Matching a set effective hole mass within crystals that contain antimony

Question: which of 11 crystals that contain antimony has an effective hole mass of 0.566 mₑ, within 0.090 mₑ? We calculate the effective hole mass with PBE+D3(BJ) in GPAW, one candidate at a time.

Here is the band gap of each candidate, known from earlier calculations:

| candidate | band gap (eV) |
|---|---|
| Sb2AsPO8 (Pm) | 3.0 |
| ScSbTeSe2 (R3m) | 0.5 |
| TiSb2H2O6 (P-3m1) | 2.4 |
| ZrSb2H2O6 (P-3m1) | 3.1 |
| BiSbSe2I2 (P2_1/m) | 1.3 |
| Ca4SbI5 (I4/mmm) | 1.8 |
| Al4Sb2AsP (Cm) | 0.5 |
| Bi2Sb2Te4SeS (Cm) | 0.3 |
| Sc2BiSbTe2Se4 (Cm) | 0.4 |
| Bi3SbS6 (R-3m) | 0.4 |
| Al3Ga3Sb3AsP2 (P31m) | 0.3 |

Among crystals that contain antimony, a larger band gap has mostly gone with a larger effective hole mass in earlier results, so the search uses that.

First candidate: Sb2AsPO8. Its effective hole mass comes out at 0.759 mₑ. Since that is too high, we pick a crystal with a smaller band gap, namely TiSb2H2O6 at 2.4 eV. It gives 2.435 mₑ. TiSb2H2O6 moves us away from the target instead of toward it. The band gap alone does not settle it. We go on searching. Since that is too high, we pick a crystal with a smaller band gap, namely Bi2Sb2Te4SeS at 0.3 eV. It gives 0.100 mₑ. Below target. Next is ScSbTeSe2, with a larger band gap of 0.5 eV. Result: 0.565 mₑ. That matches the target of 0.566 mₑ, so this crystal is the one, found after four runs.